The question is at what strain along [0001] under uniaxial stress the minimum direct gap of Si3N4 (P6_3/m) reaches 6.047 eV, to within 0.030 eV. It is answered by calculations with mBJ in VASP. The geometries used here come from an earlier relaxation with r2SCAN. Runs can only be done at -2, -1, 0, +1 and +2 %. Nothing in between is available.

A first calculation at −2 % comes out at 6.200 eV. As the opening run used the end-most setting and the result was too high, the search can only go one way from here. 0 % gave 5.914 eV. Drawing a straight line through the last two points puts the target near −0.9 %. We run the nearest available setting, −1 %, and get 6.059 eV. That is near enough to 6.047 eV. Search finished after three runs.